At which biaxial strain in the (0001) plane does the in-plane stress of Ti4AlInC2 (P-6m2) reach −11.762 GPa, within 1.000 GPa? Calculations with PBEsol in VASP answer this. A run can be set up at -3, -1.5, +1.5 and +3 %, but not at any other setting.

The first run, at +3 %, gives 9.422 GPa.

The current result is too high, and more stretching needs more tensile stress. The search therefore continues with +1.5 %, which gives 5.008 GPa.

Drawing a straight line through the last two results puts the target near −4.2 %. The next run is at −3 %, the nearest setting available, and gives −11.776 GPa.

This is within the tolerance, and the search ends after three runs.